### Exercise: tuning the mean nearest-neighbour distance of Pd2Se3S (P2_1) through the biaxial strain in the (001) plane

Problem: at which biaxial strain in the (001) plane does the mean nearest-neighbour distance of Pd2Se3S (P2_1) reach 2.3635 Å, within 0.0010 Å? We answer this with calculations using rev-vdW-DF2 in VASP. Runs are possible only at the settings -1.5, -0.75, 0, +0.75 and +1.5 %.

Start with a run at 0 %. This gives 2.3728 Å. We have a value that is too high. It is known that stretching a crystal usually moves its atoms apart. That points the search toward -0.75 %. With -0.75 % we obtain 2.3668 Å. From the last two points, a straight line predicts the target at roughly -1.16 %. We choose -1.5 %, which is closest. The result is 2.3632 Å. This is within the tolerance. The search ends here.